### Screening crystals of space group P4/mmm for a target transverse speed of sound

We search 11 crystals of space group P4/mmm for a crystal with a transverse speed of sound of 3.6 km/s, accepting deviations up to 0.2 km/s. Each candidate is calculated separately with PET-OMat-S+D3(BJ) in UPET. Values of the mean nearest-neighbour distance from earlier calculations are available for all candidates and are listed below.

| candidate | mean nearest-neighbour distance (Å) |
|---|---|
| SrCaH4 | 2.39 |
| CsNaPb2Cl6 | 3.08 |
| Sc2AlGaN4 | 2.13 |
| CsNaPb2Br6 | 3.22 |
| Mg3ZnO4 | 2.11 |
| Sc5InN6 | 2.23 |
| ScInN2 | 2.28 |
| K2CuCl4 | 2.54 |
| KAgBr2 | 3.05 |
| Sc2AlInN4 | 2.10 |
| Rb2ICl | 3.56 |

The choice of candidate follows a trend seen in earlier results for crystals of space group P4/mmm: where the mean nearest-neighbour distance is larger, the transverse speed of sound is mostly lower. The first candidate is K2CuCl4, for which the transverse speed of sound comes out as 1.9 km/s. To raise the value toward the target, a crystal with a smaller mean nearest-neighbour distance is chosen next: Sc2AlInN4, at 2.10 Å, which gives 5.0 km/s. By a straight line through the last two results, the target lies near a mean nearest-neighbour distance of 2.30 Å. ScInN2 comes closest among the rest (2.28 Å) and gives 4.3 km/s. The straight line through the last two results hits the target near 2.46 Å in mean nearest-neighbour distance. Of the crystals left, SrCaH4 is nearest, with 2.39 Å. It comes out at 3.6 km/s. Since the value falls inside the tolerance, the search ends here with this crystal as the one sought.